Our question is at what biaxial strain in the (100) plane the mean nearest-neighbour distance of Fe9PdPt2 (P4/mmm) reaches 2.580 Å, allowing a tolerance of 0.002 Å. To answer it, we run calculations with PBE in VASP 6.6.1. Only 0, +1.5, +3 and +4.5 % are available as settings for the runs, and any answer must be chosen from among them.

Our first calculation, at 0 %, yields 2.622 Å. Since the first run sat at the edge of the available settings and its value was too high, all remaining candidates lie on one side. Of these, +3 % comes next, and it gives 2.592 Å. Using a straight line through the last two points, we estimate that the target lies at about +4.2 %. The run at +4.5 %, the nearest available setting, yields 2.581 Å. This is close enough to 2.580 Å to count as a match, so no further runs are needed. In total we made three runs.

It helps to see the runs side by side, so the table that follows collects them in the order we ran them.

```json
[
  {"strain (%)": 0, "mean nearest-neighbour distance (Å)": 2.622},
  {"strain (%)": 3, "mean nearest-neighbour distance (Å)": 2.592},
  {"strain (%)": 4.5, "mean nearest-neighbour distance (Å)": 2.581}
]
```